Let's find a crystal among 17 crystals of space group Cm whose formation energy is -2.032 eV/atom, within 0.100 eV/atom. We run VASP 6.6.1 with PBEsol on one candidate at a time. Here is the mean atomic mass of each candidate, known before the search starts.

| candidate | mean atomic mass (u) |
|---|---|
| Ga2In4As5P | 84 |
| ScAlO3 | 24 |
| Al3In5Sb4As2P2 | 85 |
| In4SbAsP2 | 90 |
| CoNi3Pt2 | 104 |
| Ta5WN6 | 98 |
| Y3AlSi6N8O6 | 28 |
| AlGa4As2P3 | 55 |
| YSc3Si6N8O6 | 25 |
| Al3Ga2In3PN7 | 43 |
| HfNbAs4 | 95 |
| TaNb3Sb2As2 | 107 |
| YAs3O8 | 37 |
| Bi3SbTe5Se | 147 |
| Cd5PbSe4S2 | 96 |
| MgZn2Cd2HgO6 | 56 |
| Lu2SiGeO7 | 51 |

Earlier results for crystals of space group Cm show that those with a higher mean atomic mass mostly have a higher formation energy, and we use this to guide the choice.

1. We begin with ScAlO3. The calculation gives -3.236 eV/atom.
2. This is below the target. The next crystal is MgZn2Cd2HgO6, whose mean atomic mass of 56 u is higher. It gives -1.300 eV/atom.
3. A straight line through the two latest results crosses the target at a mean atomic mass of about 44 u. So we pick Al3Ga2In3PN7, with 43 u, and get -0.542 eV/atom.
4. With Al3Ga2In3PN7 we actually got further from the target, which the rule of thumb didn't predict. Clearly the mean atomic mass doesn't decide everything. Since the value exceeds the target, the next candidate should have a lower mean atomic mass. The choice falls on Y3AlSi6N8O6 (28 u), which gives -2.048 eV/atom.

So this crystal is the one we wanted, and we are done.